I look for the biaxial strain in the (0001) plane at which the volume per atom of Ti4AlN3 (P6_3/mmc) comes to 10.922 Å³, within 0.040 Å³, using MACE-MPA-0 in MACE. Runs were possible only at -2.4, -1.2, 0, +1.2 and +2.4 %, so the answer is limited to these settings.

Starting at 0 %, I get 11.319 Å³.

The value so far is too high. Since stretching a crystal usually gives it more volume, I moved to -2.4 %, which gave 10.947 Å³.

It meets the target of 10.922 Å³ within the tolerance, so I made no further runs.